Among 11 crystals that contain strontium, one with a minimum direct gap of 0.875 eV, within 0.100 eV, is sought. The minimum direct gap is calculated for one candidate after another with LDA in VASP. Values of the formation energy, obtained in earlier calculations, are given for each candidate in the following table.

\begin{tabular}{lrr}
\hline
candidate & structure & formation energy (eV/atom) \\
\hline
Sr2HfPbO6 & I4/m & -2.9458 \\
Sr2HfSnO6 & I4/m & -3.2416 \\
BaSrHfTiO6 & Pmm2 & -3.6645 \\
Sr2IBr3 & P-6m2 & -2.0927 \\
SrSeS & Cc & -1.4570 \\
BaSrZr2O6 & Fm-3m & -3.6729 \\
BaSrZr2O6 & Amm2 & -3.6771 \\
SrAu2S4 & I4\_1/a & -0.7875 \\
Sr2ZrHfS2O4 & I4/m & -3.0365 \\
BaSrZrHfO6 & F-43m & -3.7268 \\
SrTiO3 & P4mm & -3.5859 \\
\hline
\end{tabular}

Among crystals that contain strontium, a smaller minimum direct gap is mostly seen where the formation energy is higher, according to earlier results. This guides the selection.

As the first candidate, Sr2ZrHfS2O4 is calculated, and its minimum direct gap comes out as 2.534 eV. Since the target has been exceeded, SrSeS is chosen for its higher formation energy of -1.4570 eV/atom, and it gives 0.828 eV. The target value of 0.875 eV is reached with this crystal, after two runs in total.